Search over shear strain between [001] and [110] for a target minimum direct gap in SrS (rock salt)

This section follows a search for the shear strain between [001] and [110] that brings the minimum direct gap of SrS (rock salt) to 2.71 eV, with a tolerance of 0.01 eV, based on PBEsol runs in Quantum ESPRESSO. Runs are available at 0, +1.5, +3 and +4.5 % and at no other settings, which means the setting in question can only be one of these.

The initial run is made at 0 % and gives 2.77 eV. With the first run placed at an extreme setting and its result too high, the remaining choices all lay on one side of it. The search therefore continued with +1.5 %, and the result there was 2.74 eV.

A linear estimate from the last two results places the target near +3.0 %. The closest setting available is +3 %, where the value is 2.71 eV. This satisfies the tolerance, and the search is complete.